## Biaxial strain in the (001) plane as a means of setting the mean nearest-neighbour distance of SiGeSn (C2/m)

Using tblite at the GFN1-xTB level, we search for the biaxial strain in the (001) plane at which SiGeSn (C2/m) attains a mean nearest-neighbour distance of 2.4947 Å, to within 0.0004 Å. No settings other than -0.5, 0, +0.5 and +1 % were included in the calculations.

At 0 %, the first run returns 2.4923 Å. The present value is too low. Because stretching a crystal usually moves its atoms apart, the appropriate next setting is +1 %, and this yields 2.4973 Å.

From a linear estimate through the last two points, the target should lie at roughly +0.48 %. At +0.5 %, the closest available setting, we obtain 2.4947 Å. The target is reproduced within the tolerance, and the search terminates at this point.

A chronological summary of all runs discussed above is provided in the table that follows.

| strain (%) | mean nearest-neighbour distance (Å) |
|---|---|
| 0 | 2.4923 |
| 1 | 2.4973 |
| 0.5 | 2.4947 |